**Finding the pressure that gives MnGaPd2 (Heusler) the wanted maximum atomic spin moment**

Here we search for the pressure that gives MnGaPd2 (Heusler) a maximum atomic spin moment of 3.739 μB, within 0.008 μB. Each run is a calculation with PBEsol in FLEUR. The available settings are 0, 5, 10 and 20 GPa, and runs can only be done at these values.

The calculation at 10 GPa comes first and gives 3.651 μB. That is too low, and one run alone does not tell us which way to go, so we make a second run at 5 GPa. It gives 3.691 μB. The linear estimate from the last two runs is about -1.0 GPa. The closest setting we can use is 0 GPa, which gives 3.734 μB. This falls within the tolerance, so the search is finished.

For an overview, the following table collects all the runs in the order they were carried out.

| pressure (GPa) | max. spin moment of an atom (μB) |
|---|---|
| 10 | 3.651 |
| 5 | 3.691 |
| 0 | 3.734 |